The task is to find a crystal among 12 crystals of three elements whose effective electron mass is 0.26 mₑ. A deviation of 0.03 mₑ is allowed. We calculate one candidate after another with revTPSS in VASP. The atomic positions and cells had already been relaxed with r2SCAN. The table below lists the minimum direct gap of each candidate from earlier calculations.

```
candidate	structure	minimum direct gap (eV)
AgPO3	R-3	1.20
Sc3GaO6	R3	4.58
Na3BN2	P2_1/c	1.97
ZrHfO4	P-4m2	4.50
MgSnO2	Pmmn	1.81
Si2PN3	P2_1	2.45
Mg3Al2N4	C2/c	2.85
HfSi3O8	C2/m	3.58
Zr3Sn3N8	R3	1.19
AlIn3O6	R3	1.91
Zn2TeSe	I-42d	1.38
SnSiO4	P321	2.58
```

Earlier data on crystals of three elements help here. In these, the effective electron mass is mostly larger where the minimum direct gap is larger. This tells us which candidate to try. We begin with ZrHfO4, which gives 0.83 mₑ. The result is above the target. The next candidate should have a smaller minimum direct gap. We take Mg3Al2N4, whose minimum direct gap is 2.85 eV. It gives 0.26 mₑ. This is the crystal we were looking for. The search stops here.